Which of 10 crystals that contain fluorine has a maximum zone-centre phonon frequency without LO shift of 126.9 cm⁻¹, to within 10.0 cm⁻¹? To answer this, candidates are calculated one after another with PBE, using GPAW 26.7.0. The table below records the mean nearest-neighbour distance of the candidates, taken from earlier calculations.

```
candidate	structure	mean nearest-neighbour distance (Å)
KSnF3	cubic perovskite	2.546
Ca3BeF8	Cmmm	2.065
SrClF	P4/nmm	2.723
RbSnF3	cubic perovskite	2.562
CsSnF3	cubic perovskite	2.595
CaF2	fluorite	2.388
Sr2NF	R-3m	2.636
RbF	rock salt	2.871
Cs2NaYF6	Fm-3m	2.421
Ca2NF	P-3m1	2.460
```

For crystals that contain fluorine, a larger mean nearest-neighbour distance has mostly been accompanied by a lower maximum zone-centre phonon frequency without LO shift in earlier results. This relation is used to direct the search.

The search started from Ca2NF, for which the calculated maximum zone-centre phonon frequency without LO shift is 504.4 cm⁻¹.

Since the value exceeds the target, the next candidate was chosen with a larger mean nearest-neighbour distance. This is RbF, at 2.871 Å, and the result was 134.8 cm⁻¹.

This crystal is therefore the one sought, and the search is concluded after two runs.